## Adjusting shear strain between [001] and [100] to set the mean nearest-neighbour distance of AlGa2P3 (Imm2)

Calculations with PBE in the unnamed code were used to find the shear strain between [001] and [100] at which the mean nearest-neighbour distance of AlGa2P3 (Imm2) came to 2.3617 Å, to within 0.0020 Å. Runs were available for 0, +2.25, +4.5 and +6.75 %, and only for these.

A first run was made at +6.75 %. It gave 2.3524 Å. With the first run at the end of the range and its value too low, only one direction was left to search. The run at +4.5 % followed and returned 2.3626 Å. With this the target of 2.3617 Å was met within the tolerance, and the search stopped. Interpolated between the runs, exactly 2.3617 Å would have been reached at about +4.70 %.